For Nb7Co6 (R-3m), the mean nearest-neighbour distance is to be brought to 2.5500 Å, within 0.0005 Å, by varying the biaxial strain in the (0001) plane. Calculations with PBE in Quantum ESPRESSO supply the values. Calculations are available only at -1.5, -0.75, 0, +0.75 and +1.5 %.

The search begins at -1.5 %, which gives 2.5401 Å. So far the result is too low. It is known that stretching a crystal usually moves its atoms apart. The search therefore moves to -0.75 %, which gives 2.5422 Å.

A straight line through the last two runs reaches the target at about +2.04 %. The nearest available setting is +1.5 %, which gives 2.5503 Å. The target was 2.5500 Å. This result is within the tolerance, so no further run is needed.